An electron affinity to order: picking from single layers

Among 9 single layers, we look for one whose electron affinity is 3.61 eV, give or take 0.10 eV, using LDA in GPAW to calculate one candidate after another. The atomic positions and cell shapes were taken from r2SCAN+rVV10 relaxations done beforehand. Earlier calculations give the band gap of each candidate, as listed below.

| candidate | band gap (eV) |
|---|---|
| Sn2TeSe | 0.942 |
| TlF | 3.407 |
| Sc2Ge2S5 | 0.959 |
| SnBiSbTe4 | 0.646 |
| PtSnSe4 | 0.798 |
| WTe2 | 1.069 |
| BN | 4.509 |
| PdS2 | 1.100 |
| CdH2O2 | 2.175 |

Earlier results for single layers show that those with a larger band gap mostly have a smaller electron affinity. This guides the choice of the next candidate.

1. Calculated first, CdH2O2 yields an electron affinity of 2.39 eV.
2. The value falls short, which calls for a smaller band gap. Next comes Sn2TeSe, with 0.942 eV, and it yields 3.60 eV.

The value lies within the tolerance, which makes this crystal the answer to the search.